So here's the problem: for CaF2 (fluorite), what share of Ca replaced by Zn gives a volume per atom of 11.056 Å³, to within 0.100 Å³? We'll work it out with PBEsol calculations in GPAW 26.7.0. Runs exist for 0, 25, 50, 75 and 100 %. Those are the only settings we can pick from.

At 0 %, the first calculation comes out at 13.306 Å³. So the opening run was at the edge of the range, and it gave too high a value. There is no room to go further out, which means every remaining candidate is on one side. We take 50 % next and get 11.781 Å³. A straight line through the last two results hits the target at roughly 74 %. The nearest setting to that is 75 %, which gives 11.057 Å³. That meets the target of 11.056 Å³ within the tolerance. The search took three runs in total.